Goal: find which of 11 crystals that contain indium has a band gap of 1.277 eV, within 0.050 eV. The band gap is calculated for one candidate at a time with LDA in Quantum ESPRESSO 7.5. Before these runs, all structures were relaxed using PBE.

The mean atomic mass is already known for every candidate and is listed below.

| candidate | mean atomic mass (u) |
|---|---|
| Ga5InN6 (R3) | 45.62 |
| Al4InBN6 (P3m1) | 26.47 |
| In2AsP (P-4m2) | 83.88 |
| Sc2AlGaIn2N6 (Cm) | 41.69 |
| AlGaInN3 (P3m1) | 42.26 |
| Y2InN3 (Immm) | 55.78 |
| InSe (I4/mcm) | 96.90 |
| AlIn3Sb2As2 (R3m) | 95.60 |
| InBSbAs (Pmm2) | 80.58 |
| GaInSbAs (Pmm2) | 95.31 |
| Al3In3Sb2As3P (P31m) | 77.06 |

In crystals that contain indium, mean atomic mass is a useful guide, since earlier results mostly pair a higher mean atomic mass with a smaller band gap.

The first candidate is AlGaInN3. Its band gap comes out as 1.037 eV.

To raise the result, the next crystal has a lower mean atomic mass: Al4InBN6, at 26.47 u. Its calculation gives 1.255 eV.

This is the crystal sought, and the search ends.